# Finding the strain along [001] under uniaxial stress that gives Ca4As2O (I4/mmm) the wanted band gap

We want the strain along [001] under uniaxial stress at which Ca4As2O (I4/mmm) has a band gap of 1.25 eV, to within 0.01 eV. To find it we run PBE+D3 in CP2K 2026.2 at several settings. Keep in mind that the geometries were taken from a PBEsol relaxation done beforehand. The setup allows runs at -1, 0, +1 and +2 % and at nothing in between.

Our first setting is 0 %. It gives 1.21 eV. We are below the target and do not yet know which way to move. So the next run is at -1 %, which gives 1.14 eV. Fitting a straight line to the last two runs gives an estimate of about +0.6 %. We take +1 %, as close as we can get, and obtain 1.25 eV. That is within the tolerance, so the search ends here.